At which biaxial strain in its plane does the mean nearest-neighbour distance of BiSbTe3 (single layer) come to 3.019 Å, within 0.001 Å? The search answers this with LDA calculations in GPAW. Calculations are available only at 0, +0.5, +1 and +2 %.

Run 1 is at 0 % and gives 3.011 Å. A result that is too low calls for a change of setting. The change is chosen because stretching a crystal usually moves its atoms apart. +0.5 % is taken next. It yields 3.015 Å. By a straight line through the last two results, the target lies at about +1.00 %. Of the available settings, +1 % is nearest. It yields 3.020 Å. The result matches the target of 3.019 Å within the tolerance. No further run is needed.